Aim: find which of 11 crystals of space group P3m1 has a Fermi velocity of 1.59 ×10⁵ m/s, within 0.30 ×10⁵ m/s. The Fermi velocity is calculated with PBEsol in GPAW with local orbitals, one candidate at a time.

The table gives the known mean atomic mass of each candidate.

| candidate | mean atomic mass (u) |
|---|---|
| Mn2PI | 67 |
| GaAgTeSe | 96 |
| Mn2PBr | 55 |
| InAgAuSb | 135 |
| InCuAuSb | 124 |
| MoSiC2 | 37 |
| Mn2PCl | 44 |
| AuSnBi | 175 |
| NbSiC2 | 36 |
| InAuPdSb | 135 |
| InAuTe2 | 142 |

Among crystals of space group P3m1, a higher mean atomic mass mostly goes with a higher Fermi velocity, according to earlier results. We use this to choose the next candidate.

AuSnBi is calculated first. The Fermi velocity is 10.75 ×10⁵ m/s. Above the target. Next candidate: Mn2PBr, with a lower mean atomic mass of 55 u. Result: 2.06 ×10⁵ m/s. A straight line through the last two results puts the target at a mean atomic mass of about 49 u. Closest among those left is Mn2PCl (44 u), which gives 1.43 ×10⁵ m/s. The result is within the tolerance. This crystal is the answer. The search took three runs.